At what biaxial strain in the (100) plane does the volume per atom of Ti6AlInC2 (Pmma) reach 15.2 Å³, within 0.1 Å³? Calculations with PET-OMat-S in UPET answer this. Only -1.5, 0, +1.5 and +3 % are open to calculation.

We start at 0 % and get 14.9 Å³. The result is too low, and stretching a crystal usually gives it more volume. So +1.5 % is the next setting. It yields 15.2 Å³. This meets the target, 15.2 Å³, within the tolerance. The search took two runs.